At which pressure does CO2 (P6_222) reach a volume per atom of 7.70 Å³, within 0.02 Å³? We determine this by LDA calculations with CP2K. Keep in mind that calculations are possible at 0, 3, 6, 9 and 12 GPa and at no other settings.

We begin with 9 GPa, which yields 7.67 Å³.

Known from physics: pressure lowers the volume per atom. With the current value too low, the search moves to 6 GPa and obtains 7.75 Å³. Between 6 GPa and 9 GPa there is no further setting to try. Their results bracket the target of 7.70 Å³, but neither lies within the tolerance, so the search stops here. We report 9 GPa as the closest, with 7.67 Å³, and note that a linear interpolation places the target at about 7.9 GPa.